Which pressure gives Mg2ZnO3 (Pmmm) a lattice parameter a of 2.9779 Å? We accept results within 0.0020 Å. The calculations use VASP with PBEsol. Only a fixed set of settings can be used. These are 0, 1.5, 3, 4.5 and 6 GPa.

The first run, at 0 GPa, gives 2.9958 Å. From physics we know that pressure usually shortens the lattice parameters. The current value is too high, so we move to 1.5 GPa. The result is 2.9872 Å. A linear estimate puts the target at about 3.1 GPa. We choose the nearest setting, 3 GPa. The run gives 2.9787 Å. That is within the tolerance, so the search stops here.